### A target Debye temperature among crystals that contain cadmium

Among 12 crystals that contain cadmium, a crystal with a Debye temperature of 135.6 K within 10.0 K is sought. The Debye temperature is calculated for one candidate at a time, with SevenNet-0+D3(BJ) in SevenNet.

For each candidate, the mean nearest-neighbour distance has been obtained in earlier calculations. The values are as follows.

| candidate | structure | mean nearest-neighbour distance (Å) |
|---|---|---|
| InCdAsTe | R3m | 2.68 |
| Cd2SiGeO6 | R3 | 1.90 |
| MgCdSn2O6 | R3 | 2.08 |
| MnZnCd2Te4 | Cm | 2.70 |
| Mg8ZnCdO10 | C2/m | 2.08 |
| Sc2Cd3SnO8 | Cm | 2.09 |
| Zn2CdHgTe2Se2 | Cmm2 | 2.58 |
| ZnCd2O3 | Imm2 | 2.07 |
| ZnCdSiGeO6 | R3 | 1.88 |
| MgGa4CdO8 | F-43m | 2.02 |
| InCdBiTe | R3m | 2.85 |
| Zn3CdO4 | Cm | 2.01 |

A trend is known from earlier results for crystals that contain cadmium: a larger mean nearest-neighbour distance mostly goes with a lower Debye temperature. It is applied here to guide the choice.

Calculation of the first candidate, MgGa4CdO8, yields 466.1 K.

With the result too high, MnZnCd2Te4 is calculated next, as its mean nearest-neighbour distance of 2.70 Å is larger. The value obtained is 133.8 K.

This crystal is therefore the one sought, and the search ends after two runs.